## Searching among crystals that contain nickel for a chosen Debye temperature

The question here is which of 15 crystals that contain nickel has a Debye temperature of 415 K, to within 8 K. I calculated the Debye temperature of the candidates one after another with SevenNet-l3i5, using SevenNet 0.13.0. Earlier calculations provide the volume per atom for each of the candidates. These values are collected in the table below.

| candidate | volume per atom (Å³) |
|---|---|
| MnCoNi6 (Pmm2) | 11.0 |
| Ni2Pd2Si3Ge (Pm) | 14.0 |
| CoNiCu2 (P4mm) | 11.3 |
| CoNi2RuB4 (Pm) | 8.6 |
| CoNiPt2 (P2/m) | 13.6 |
| AlNiAg (R3m) | 15.3 |
| ZrHfCo2Ni2Si4 (C2/m) | 13.6 |
| Ta6FeNi (Pm-3) | 16.8 |
| AlCoNiCu (I-4m2) | 11.6 |
| Fe2Ni (Cmcm) | 11.6 |
| NiAs3 (Im-3) | 18.4 |
| Fe6Co2NiPt3 (Amm2) | 12.7 |
| Ti2NiPd3Ge3 (Amm2) | 15.4 |
| NiPd2Pt2Ge (Pmmm) | 16.6 |
| Ni3AgSn2Sb (Cm) | 17.7 |

I chose candidates using a trend seen in earlier results for crystals that contain nickel: those with a larger volume per atom mostly have a lower Debye temperature.

1. My first calculation was for NiAs3, giving 293 K.
2. With the result too low, I selected Ni2Pd2Si3Ge, which has a smaller volume per atom of 14.0 Å³. It yielded 306 K.
3. The result lies below the target, which calls for a smaller volume per atom. I took CoNiCu2, at 11.3 Å³, and its calculation gave 419 K.

The crystal thus meets the criterion, and the search was complete after three runs.